Matching the elastic constant C12 of Na2Se (antifluorite) to a goal through the pressure

The question here is at which pressure the elastic constant C12 of Na2Se (antifluorite) reaches 24 GPa, within 1 GPa. We answer it with PBEsol calculations in Quantum ESPRESSO. The available settings are limited to 0, 0.5, 1 and 2 GPa.

At 0 GPa, the first calculation yields 15 GPa. The value from the first run, made at one end of the range of settings, is too low. The remaining candidates all lie on one side of it. Taking 0.5 GPa next, we get 17 GPa.

From a straight line through the previous two runs, the estimate is about 2.25 GPa. The next run is at 2 GPa, as near to it as we can get, giving 24 GPa. The result falls within the tolerance, so the search is finished after three runs.